Finding the biaxial strain in the (001) plane that gives ZrNi4As2 (P4_2/mnm) a chosen mean nearest-neighbour distance

Calculations with PBEsol in VASP are used to find out at which biaxial strain in the (001) plane the mean nearest-neighbour distance of ZrNi4As2 (P4_2/mnm) equals 2.3729 Å, within 0.0020 Å. Only the following settings are available for runs: -2, -1, 0, +1 and +2 %.

Starting at +2 %, we find 2.4076 Å.

Here stretching a crystal usually moves its atoms apart. With the value so far too high, that places the next run at 0 %, and the result there is 2.3964 Å.

Still short of the target, we go on in the same direction to -1 %, which yields 2.3854 Å.

A straight line through the last two runs reaches the target at about -2.1 %. The nearest available setting is -2 %, which gives 2.3733 Å.

Since this is within the tolerance, the search is finished after four runs.